Question: at which pressure does the lattice parameter a of CdSe (wurtzite) reach 4.20 Å, within 0.01 Å? The answer is obtained from PET-OMat-S calculations in UPET. Calculations are available only at 0, 2, 4, 6 and 8 GPa.

At 2 GPa, the calculation yields 4.33 Å. It is known that pressure usually shortens the lattice parameters. As the value so far is too high, the search continued with 6 GPa. The result was 4.24 Å.

A straight line through the last two results puts the target near 7.8 GPa. At 8 GPa, the nearest setting available, the value is 4.20 Å. This satisfies the tolerance for the target value 4.20 Å, and the search ends after three runs.

Complete list of runs, in order of execution:

| pressure (GPa) | a (Å) |
|---|---|
| 2 | 4.33 |
| 6 | 4.24 |
| 8 | 4.20 |